Runs with PBE in GPAW are to find the biaxial strain in the (0001) plane at which the density of CdS (wurtzite) is 4.677 g/cm³, within 0.008 g/cm³. Settings other than -1, 0, +1 and +2 % cannot be run.

Beginning at +1 %: 4.575 g/cm³. Stretching a crystal usually lowers its density. With the value too low, this points to -1 %, which gives 4.680 g/cm³.

That meets the target of 4.677 g/cm³ within tolerance after two runs. Search complete. An interpolation between runs puts exactly 4.677 g/cm³ at about -0.94 %.